**Finding the pressure that sets the shortest interatomic distance of HfSi2 (Cmcm)**

At what pressure does the shortest interatomic distance of HfSi2 (Cmcm) reach 2.419 Å, to within 0.002 Å? We answer this with calculations using PBEsol in the unnamed code. It should be borne in mind that the computations are limited to -2, 0, 3, 7, 15, 30, 50, 75 and 100 GPa.

A first calculation at 0 GPa yields 2.412 Å.

As the current value is too low and pressure usually brings the atoms closer together, the search moves to -2 GPa. This gives 2.418 Å. We are within the tolerance, so the search is complete.